The task is to find the biaxial strain in the (010) plane at which Al3In3As4P2 (Cm) has a volume per atom of 24.78 Å³, to within 0.04 Å³. The calculations use PBEsol in VASP. Only the following settings are available for runs: -0.8, 0, +0.8 and +1.6 %.

The run at 0 % comes first and gives 24.51 Å³. At this stage the value is too low. Physics helps with the next step: stretching a crystal usually gives it more volume. We therefore choose +1.6 %, which gives 25.05 Å³. A straight line through the last two runs reaches the target at about +0.80 %. The nearest available setting is +0.8 %, which gives 24.77 Å³. Since this is within the tolerance, the search is finished after three runs.

For reference, all runs are collected in the following table in the order they were made.

| strain (%) | volume per atom (Å³) |
|---|---|
| 0 | 24.51 |
| 1.6 | 25.05 |
| 0.8 | 24.77 |